Which of 11 crystals that contain gallium has a band gap of 4.69 eV, within 0.20 eV? The band gap is calculated with PBE in CP2K 2026.2, one candidate at a time. The geometries come from a prior relaxation with PBEsol.

Known values of mean atomic mass for all candidates:

| candidate | structure | mean atomic mass (u) |
|---|---|---|
| Ga2FeTe4 | P-42m | 100.8 |
| Al3GaB2N6 | P1 | 21.4 |
| GaMo3 | Pm-3n | 89.4 |
| GaIn3SbAs3 | Pmm2 | 95.1 |
| Al2Ga3P5 | R3m | 41.8 |
| CrGaO3 | R32 | 33.9 |
| Al4Ga2As5N | P3m1 | 53.0 |
| AlGaB2O6 | R32 | 21.4 |
| LiGaO2 | R-3m | 27.2 |
| GaB4As2N3 | R3m | 30.5 |
| ScAl3Ga2N6 | Cm | 29.1 |

Earlier results show a trend for crystals that contain gallium. Those whose mean atomic mass is higher mostly have a smaller band gap, and this guides the selection.

For GaB4As2N3, the first candidate, the band gap comes out at 0.00 eV. To bring the value up, AlGaB2O6 is chosen for its lower mean atomic mass of 21.4 u. It yields 4.62 eV. With this result the crystal in question is found, after two runs.